Objective: a band gap of 4.80 eV ± 0.20 eV among 12 crystals that contain hafnium. Method: SCAN in GPAW, one candidate per run. The geometries were taken from a previous relaxation with PBE. For guidance, the mean atomic mass of each candidate is known and tabulated here.

```
candidate          mean atomic mass (u)
ZrHf2GeO8 (P-4m2)                  54.1
HfSi (Pnma)                       103.3
Li2HfO3 (C2/c)                     40.1
Zr3HfO8 (P-4m2)                    48.3
HfSnO4 (P-4m2)                     60.2
HfO2 (P4_2/nmc)                    70.2
HfGeO4 (P2/c)                      52.5
HfTiO4 (P-4m2)                     48.4
ZrHf2TiO8 (P-4m2)                  52.0
HfSnO4 (Cmmm)                      60.2
ZrHfC2 (P4/mmm)                    73.4
HfVO4 (Cmmm)                       48.9
```

In earlier results for crystals that contain hafnium, mean atomic masses and band gaps mostly moved in opposite directions: a higher mean atomic mass, a smaller band gap. This trend guides the selection here.

The search begins with HfSnO4 (P-4m2), for which the result is 2.28 eV. Too low. Moving to a lower mean atomic mass, Li2HfO3 (40.1 u) is calculated and yields 4.91 eV. That matches the target of 4.80 eV, so this crystal is the one sought. The search is complete after two runs.